### Search of crystals of four elements for a target maximum zone-centre phonon frequency without LO shift

Objective: identify which of 14 crystals of four elements has a maximum zone-centre phonon frequency without LO shift of 882 cm⁻¹, within 30 cm⁻¹. The maximum zone-centre phonon frequency without LO shift is calculated with PET-MAD-S 1.6 in UPET 0.3.1, one candidate at a time. Candidate mean nearest-neighbour distances from earlier calculations are tabulated below.

```json
[
  {"candidate": "AlRuWC", "structure": "P-6m2", "mean nearest-neighbour distance (Å)": 2.2408},
  {"candidate": "GaIn2SbP2", "structure": "I4mm", "mean nearest-neighbour distance (Å)": 2.6161},
  {"candidate": "InAgAuSn", "structure": "P3m1", "mean nearest-neighbour distance (Å)": 2.8136},
  {"candidate": "Cu2HgSiS4", "structure": "I-4", "mean nearest-neighbour distance (Å)": 2.2448},
  {"candidate": "ZnSiSbP", "structure": "R3m", "mean nearest-neighbour distance (Å)": 2.4221},
  {"candidate": "WSiSn2O8", "structure": "R3m", "mean nearest-neighbour distance (Å)": 1.7504},
  {"candidate": "Ti4Pd3PtSi8", "structure": "Pm", "mean nearest-neighbour distance (Å)": 2.4632},
  {"candidate": "HfAlN2F", "structure": "P-6m2", "mean nearest-neighbour distance (Å)": 1.9227},
  {"candidate": "GaInAsN", "structure": "Pm", "mean nearest-neighbour distance (Å)": 2.1832},
  {"candidate": "SiGeSeS3", "structure": "P1", "mean nearest-neighbour distance (Å)": 2.1785},
  {"candidate": "ScAlGa2N4", "structure": "Pm", "mean nearest-neighbour distance (Å)": 1.9274},
  {"candidate": "Cd3Pb3Te4Se2", "structure": "P3m1", "mean nearest-neighbour distance (Å)": 2.8504},
  {"candidate": "Cs2LiAlI6", "structure": "P4/mmm", "mean nearest-neighbour distance (Å)": 3.0340},
  {"candidate": "Sr2VInO6", "structure": "P4/mmm", "mean nearest-neighbour distance (Å)": 2.0930}
]
```

Within crystals of four elements, earlier results link a larger mean nearest-neighbour distance to a lower maximum zone-centre phonon frequency without LO shift in most cases. The selection relies on this. Candidate 1: WSiSn2O8. Result: 1100 cm⁻¹. Since the value exceeds the target, Sr2VInO6 is chosen next for its larger mean nearest-neighbour distance of 2.0930 Å. Result: 807 cm⁻¹. By a linear estimate from the last two results, the target lies at a mean nearest-neighbour distance near 2.0053 Å. ScAlGa2N4, at 1.9274 Å, is the closest remaining candidate and gives 729 cm⁻¹. The value for ScAlGa2N4 is further from the target than before, which the rule of thumb does not predict. Other factors besides the mean nearest-neighbour distance apply, and the search proceeds. Since the value falls short of the target, HfAlN2F is chosen next for its smaller mean nearest-neighbour distance of 1.9227 Å. Result: 871 cm⁻¹. This crystal meets the target of 882 cm⁻¹ within tolerance. The search ends after four runs.